Looking for an isotopically pure lattice thermal conductivity at 300 K of 63 W/(m K) within 10 W/(m K) among 8 crystals with the zinc-blende structure, calculating one candidate at a time with PET-OMat-S+D3(BJ) in UPET. Below is the Debye temperature per candidate, as found in earlier calculations.

| candidate | elastic Debye temperature (K) |
|---|---|
| AlP | 544.5 |
| AlN | 941.9 |
| AlAs | 381.6 |
| AlSb | 278.0 |
| BN | 1844.3 |
| InP | 284.2 |
| HgS | 170.5 |
| CdSe | 176.9 |

Earlier work on crystals with the zinc-blende structure suggests a rule of thumb: where the Debye temperature is higher, the isotopically pure lattice thermal conductivity at 300 K is mostly higher too. We follow it here.

Starting with AlP: 96 W/(m K). The last result is above the target, so the search moves to a lower Debye temperature. InP, with 284.2 K, gives 67 W/(m K). This is the crystal we were looking for, found after two runs.